Mean nearest-neighbour distance across crystals of three elements: finding a match to the target

Here 11 crystals of three elements are screened for a mean nearest-neighbour distance of 1.74 Å, with a tolerance of 0.04 Å, by calculating one candidate after the other with OFR2 in VASP 6.6.1. For all candidates the mean atomic mass is known in advance, as shown in the following table.

| candidate | mean atomic mass (u) |
|---|---|
| CsNa2As (Heusler) | 63.5 |
| Zr2InN (P6_3/mmc) | 77.8 |
| Al3InP4 (Amm2) | 40.0 |
| TiNb3Al12 (Im-3m) | 40.6 |
| MgWN2 (P6_3/mmc) | 59.0 |
| BaMgGa3 (I-4m2) | 74.2 |
| Li2AlPt (F-43m) | 59.0 |
| Cd3BN3 (P4/mmm) | 55.7 |
| SnSiO4 (Pmma) | 35.1 |
| Hf2Al3Pd (R-3m) | 90.7 |
| AlCuSn (Ima2) | 69.7 |

Since earlier results for crystals of three elements show that a higher mean atomic mass mostly comes with a larger mean nearest-neighbour distance, that relation is used to decide which candidate to try. The search begins with Cd3BN3, for which the mean nearest-neighbour distance is 1.90 Å. As the result lies above the target, the search continues with TiNb3Al12, where the mean atomic mass is lower at 40.6 u, and obtains 2.78 Å. For TiNb3Al12 the value went the wrong way despite the rule of thumb, which shows that the mean atomic mass alone does not decide the outcome. Even so, the search goes on. As the result lies above the target, the search continues with SnSiO4, where the mean atomic mass is lower at 35.1 u, and obtains 1.71 Å. This crystal fits the requirement, so no further candidates need to be checked.